## Finding the biaxial strain in the (0001) plane that gives W2SeS3 (P3m1) a chosen strain normal to the plane

The task here is to find the biaxial strain in the (0001) plane that brings the strain normal to the plane of W2SeS3 (P3m1) to 0.3 %, with a tolerance of 0.1 %. The answer comes from calculations with GFN1-xTB using tblite. Calculations are available only at the following settings: -2.4, -1.2, +1.2 and +2.4 %.

At +1.2 %, the first calculation gives -0.4 %. The value so far is too low. Since a crystal that is stretched in a plane usually gets thinner across it, the next setting should lie on the side this indicates, so we try -1.2 %. It gives 0.4 %. This is within the tolerance of the target, so the search ends here. For exactly 0.3 %, interpolation between the runs gives about -0.90 %.